10 crystals that contain calcium are candidates. Target minimum direct gap: 5.65 eV, within 0.20 eV. Each is calculated in turn with vdW-DF2 in SIESTA. Volume per atom for each candidate, from earlier calculations:

```
candidate      structure  volume per atom (Å³)
CaZrO3                Cm                  14.1
CaClF             P4/nmm                  18.4
CaTe         zinc blende                  45.1
Ca2NCl              R-3m                  20.1
Ca6Bi3Br2Cl         P31m                  38.7
CaWS4             I4_1/a                  26.2
Ca6P3Br2Cl          P31m                  31.2
Ca6Sb3Br2Cl         P31m                  37.4
Ca6As3Br2Cl         P31m                  32.9
RbKCa2F6           Fm-3m                  18.5
```

In earlier results for crystals that contain calcium, the minimum direct gap is mostly smaller when the volume per atom is larger. This is used to pick candidates. CaWS4 first: 0.91 eV. The result is too low, so CaClF follows, its volume per atom smaller at 18.4 Å³. Result 5.74 eV. This is the crystal sought, found after two runs.